Calculations with r2SCAN+D3(BJ) in VASP 6.6.1 are used to determine the biaxial strain in the (010) plane at which TaWMo2Se8 (Pmm2) has a mean nearest-neighbour distance of 2.548 Å, to within 0.001 Å. Calculations are available only at the following settings: 0, +0.75, +1.5 and +2.25 %.

We begin at 0 %, where the calculation yields 2.537 Å. The current value is too low, and the physics offers a clear guide here: stretching a crystal usually moves its atoms apart. Following this, the search turns to +0.75 %, where the value is 2.542 Å. A straight line through the last two runs reaches the target at about +1.65 %. The nearest available setting is +1.5 %, which gives 2.548 Å. The value falls within the tolerance, and the search stops here, having used three runs.

The runs discussed so far are gathered below, arranged in the sequence in which they were performed.

```
strain (%)  mean nearest-neighbour distance (Å)
0                                         2.537
0.75                                      2.542
1.5                                       2.548
```